# Search among crystals that contain oxygen for a specified elastic constant C11

The aim is to identify, among 14 crystals that contain oxygen, one whose elastic constant C11 equals 374.01 GPa within 9.00 GPa. Each candidate is calculated separately in CP2K 2026.2 using LDA.

Previous calculations give the following values of the formation energy for the candidates.

```
candidate                  formation energy (eV/atom)
ZnO (wurtzite)                                 -1.644
AlGaIn2O6 (P-6m2)                              -2.271
MgSnO3 (R-3)                                   -2.278
ScZnInO4 (R3m)                                 -2.453
Bi2O3 (Fd-3m)                                  -1.166
Mg2ZnCdO4 (P3m1)                               -2.024
PbTiO3 (P4mm)                                  -2.588
BAsO4 (I-4)                                    -1.851
ZrSiO4 (F-43m)                                 -3.179
ZnSeO4 (I4_1/a)                                -0.969
MgO (wurtzite)                                 -2.717
LaAlO3 (cubic perovskite)                      -3.659
ScInO3 (R3c)                                   -2.837
GaNO4 (I-4)                                    -0.929
```

In earlier results for crystals that contain oxygen, those with a higher formation energy have, for the most part, a lower elastic constant C11. The selection of candidates takes this into account.

For the first candidate, ScInO3, the calculation yields 315.48 GPa. Too low. The search turns to ZrSiO4, whose formation energy of -3.179 eV/atom is lower, and finds 128.39 GPa. Contrary to expectation, ZrSiO4 gives a value further from the target. The formation energy is evidently not the only factor, and the search proceeds. With the value too low, LaAlO3 is chosen next for its lower formation energy of -3.659 eV/atom. The calculation returns 379.41 GPa. The result is within the tolerance, and the search ends with this crystal.